**Matching a wanted effective electron mass among crystals that contain aluminium**

We have 12 crystals that contain aluminium and want one with an effective electron mass of 0.51 mₑ, give or take 0.02 mₑ. Each candidate gets its own PBE+D3(BJ) calculation in GPAW 26.7.0. All calculations start from crystal structures that PBEsol has already relaxed.

Each candidate's band gap comes from earlier calculations and appears in the table below.

| candidate | structure | band gap (eV) |
|---|---|---|
| AlGaIn6P8 | Pm | 0.842 |
| AlGaIn2SeS3 | Pm | 1.208 |
| AlBiO4 | P3_221 | 1.307 |
| Al2GaIn2As5 | C2 | 0.754 |
| AlGa2InS6 | R3 | 0.957 |
| LiAlH4 | I4_1/a | 3.834 |
| AlGa2As2P | P3m1 | 1.148 |
| Al2GaIn3N6 | P31m | 0.815 |
| Al2In2SbAsP2 | Pm | 0.417 |
| Sr6AlInN6 | P-6 | 0.491 |
| Al2Ag2SeS3 | C2 | 1.725 |
| Al3GaBiSb3 | Pmm2 | 0.488 |

For crystals that contain aluminium, earlier results link the two properties: where the band gap is larger, the effective electron mass is mostly larger too. That pattern steers the search. Al2In2SbAsP2 goes first, with an effective electron mass of 0.09 mₑ. The result falls short. The next candidate, Al2Ag2SeS3, has a larger band gap of 1.725 eV and yields 0.20 mₑ. That is too low, so we pick a crystal with a larger band gap: LiAlH4, with 3.834 eV. It gives 0.51 mₑ. That matches the target of 0.51 mₑ, and the search ends after three runs.